Which of 12 carbon-doped crystals has a substitution energy of 3.681 eV, within 0.100 eV? The substitution energy is calculated one candidate at a time with r2SCAN in VASP 6.6.1.

The change in volume per atom of each candidate is known from earlier calculations:

```
candidate  crystal structure                     defect  change in volume (%)
TiTaWN3                 P3m1  C-doped, cell of 24 atoms                  0.39
Al5GaN6                 P31m  C-doped, cell of 36 atoms                  1.02
In3P2N                    Pm  C-doped, cell of 24 atoms                  0.42
BaIr2B2               I4/mmm  C-doped, cell of 25 atoms                 -0.90
HfTi3N4                 R-3m  C-doped, cell of 32 atoms                  0.45
Ba3NaN              P6_3/mmc  C-doped, cell of 30 atoms                  0.97
SrMg2N2                 P4mm  C-doped, cell of 40 atoms                  0.96
Sc3InN4                 Pmmm  C-doped, cell of 32 atoms                  0.72
NiWP                   P-62m  C-doped, cell of 27 atoms                 -1.73
ScAl5N6                 C2/m  C-doped, cell of 36 atoms                  0.88
Si3Ge3N8                Imm2  C-doped, cell of 28 atoms                  1.09
Li3N                  P6/mmm  C-doped, cell of 32 atoms                  2.51
```

For carbon-doped crystals, a larger change in volume per atom mostly goes with a higher substitution energy. The choice of candidate follows this.

First candidate: C-doped SrMg2N2. Result: 3.425 eV.

The result falls short of the target. We move to C-doped Si3Ge3N8, with a larger change in volume per atom of 1.09 %, and get 3.753 eV.

This crystal matches the target. No further candidates are needed.